The search covers 13 crystals of four elements. The goal is a minimum direct gap of 1.25 eV, within 0.10 eV. Each candidate is calculated in turn with optB88-vdW in SIESTA.

For each candidate, the formation energy is already known from earlier calculations. The values follow.

| candidate | structure | formation energy (eV/atom) |
|---|---|---|
| GaBAsP | R3m | -0.14 |
| CaCdPF | P4/nmm | -1.96 |
| Y6ScInN8 | P2/m | -1.95 |
| LuAlGa2S6 | R3 | -1.21 |
| CaTi2PbO6 | P4mm | -3.08 |
| MgZnHF3 | Cmcm | -2.55 |
| Na2TaNbO6 | P4/mmm | -2.96 |
| Ca2SiGeN4 | I-4 | -1.28 |
| Mg2Cd2TeS3 | P3m1 | -1.08 |
| Ba2ZrTiO6 | P4mm | -3.67 |
| Y2ZrPbO6 | R32 | -3.14 |
| YTaIBr7 | P1 | -1.66 |
| NaMn2InS4 | I-42m | -0.91 |

Among crystals of four elements, those with a higher formation energy mostly have a smaller minimum direct gap. Earlier results show this. The search uses it.

Ba2ZrTiO6 goes first and gives 2.38 eV.

The result is above the target, so a crystal with a higher formation energy comes next. This is Na2TaNbO6, with -2.96 eV/atom. Its result is 1.90 eV.

Joining the last two results with a straight line gives a target formation energy of about -2.00 eV/atom. Next is CaCdPF, the closest left at -1.96 eV/atom. It gives 1.31 eV.

This is the crystal that was sought. The search ends.